Among 12 crystals with the Heusler structure that contain germanium, which one has a minimum optical phonon frequency of 67.6 cm⁻¹ to within 6.0 cm⁻¹? We calculate the minimum optical phonon frequency with PBE in GPAW, taking one candidate at a time. The table below lists the mean nearest-neighbour distance of each candidate, as known from earlier calculations.

```
candidate  mean nearest-neighbour distance (Å)
RuWGe2                                    2.68
MnCo2Ge                                   2.49
Ni2RuGe                                   2.53
FeCo2Ge                                   2.49
CdAg2Ge                                   2.92
LiAg2Ge                                   2.79
ZnCo2Ge                                   2.49
MnFe2Ge                                   2.47
MnNi2Ge                                   2.51
AlNi2Ge                                   2.52
Ru2SiGe                                   2.59
MnRh2Ge                                   2.64
```

Earlier results for crystals with the Heusler structure that contain germanium show that those with a larger mean nearest-neighbour distance mostly have a lower minimum optical phonon frequency. We use this to guide the choice among the candidates.

The first candidate is MnCo2Ge. Its minimum optical phonon frequency is 214.4 cm⁻¹.

We are above the target, so a crystal with a larger mean nearest-neighbour distance comes next. For CdAg2Ge, with 2.92 Å, the value is 69.3 cm⁻¹.

The result agrees with the target within the tolerance, so the search ends with this crystal.